### Control of the strain along [110] under uniaxial stress to set the volume per atom of BaCu2S2 (I4/mmm)

Objective: the strain along [110] under uniaxial stress at which BaCu2S2 (I4/mmm) has a volume per atom of 19.139 Å³, to within 0.008 Å³. Method: r2SCAN as implemented in VASP. Calculations are available only at the following settings: -1.5, -0.75, 0, +0.75 and +1.5 %.

The first setting, +1.5 %, yields 19.189 Å³. The current value is too high. Since stretching a crystal usually gives it more volume, the next run uses 0 % and gives 19.099 Å³. A linear fit to the two most recent results places the target near +0.67 %. At +0.75 %, the nearest setting available, the result is 19.142 Å³. With this result inside the tolerance, the search concludes after three runs.